The task is to find, among 13 crystals of space group P-4m2, one with a longitudinal speed of sound of 5.518 km/s, within 0.100 km/s. Candidates are calculated one by one with PBEsol in VASP 6.6.1.

For each candidate the mean atomic mass is available in advance:

| candidate | mean atomic mass (u) |
|---|---|
| Li2Mg2BiAs | 57.73 |
| GaBN2 | 27.14 |
| Zn2TeSe | 84.33 |
| Nb2Fe2SbAs | 82.36 |
| Ga4AsP3 | 55.84 |
| HfTiNi2Sn2 | 96.86 |
| NbSiC2 | 36.25 |
| B2SbAs | 54.58 |
| CdCoO2 | 50.84 |
| ZnSnAs2 | 83.48 |
| ZrTiNi2Sn2 | 82.32 |
| Zn2SO | 44.70 |
| Zr2AlSb3 | 95.79 |

The choice rests on earlier results for crystals of space group P-4m2. In these, the longitudinal speed of sound mostly falls as the mean atomic mass rises.

For NbSiC2, the first candidate, the calculation gives 7.248 km/s. Too high. Next comes a crystal with a higher mean atomic mass, Li2Mg2BiAs (57.73 u). Result: 4.296 km/s. The last two results define a straight line. It meets the target near a mean atomic mass of 48.84 u. Closest left: CdCoO2, at 50.84 u, giving 4.844 km/s. By a linear estimate the target lies at a mean atomic mass near 42.37 u. Among those left, Zn2SO is closest (44.70 u). Its result: 5.539 km/s. The tolerance is met, so this is the crystal we wanted.